### Screening crystals of three elements for a chosen elastic constant C12

Calculations with LDA in VASP were run on 12 crystals of three elements, one at a time, to find one whose elastic constant C12 reached 34.34 GPa within 4.00 GPa.

Known from previous calculations, the mean nearest-neighbour distance of the candidates was as follows.

```
candidate          mean nearest-neighbour distance (Å)
Ba2Pt3O8 (R-3m)                                   2.09
LiIr2Si (Heusler)                                 2.49
TaAlO4 (I-4m2)                                    1.92
Sn2SeS (R-3m)                                     2.88
Li5Br2Cl3 (R-3m)                                  2.54
In4As3P (P-43m)                                   2.57
Zn4SeO7 (F-43m)                                   1.85
HfGeO4 (I-4m2)                                    1.91
Ga3AsP2 (I-4m2)                                   2.36
SrAgAs (P6_3/mmc)                                 2.80
Ca2ZnO3 (P-3m1)                                   2.25
MgHgSe2 (P-4m2)                                   2.57
```

Earlier results for crystals of three elements showed that those with a larger mean nearest-neighbour distance mostly had a lower elastic constant C12. This guided the choice of candidates.

First candidate: SrAgAs. Its elastic constant C12 came out as 57.22 GPa.

Above target, so the search went to Sn2SeS, whose mean nearest-neighbour distance of 2.88 Å is larger. Result: 33.19 GPa.

Its result lay within the tolerance, so this was the crystal looked for. The search ended after two runs.